### Search for the strain along [1-100] under uniaxial stress at which MoN2 (P6_3/mmc) reaches a set minimum direct gap

Using GPAW 26.7.0 with GLLB-SC, I determine at which strain along [1-100] under uniaxial stress the minimum direct gap of MoN2 (P6_3/mmc) is 1.617 eV, to within 0.006 eV. I took the crystal structures from a previous relaxation with r2SCAN. The protocol allows runs at 0, +0.8, +1.6 and +2.4 % and at no other settings.

The first run, at +0.8 %, gives 1.659 eV.

Too high so far. Since a single point does not tell me the direction, I run at 0 % as well and obtain 1.700 eV.

From a straight line through the last two results, I expect the target near +1.62 %. At +1.6 %, the nearest setting I can use, the result is 1.615 eV.

That meets the target of 1.617 eV within the tolerance, and the search ends after three runs.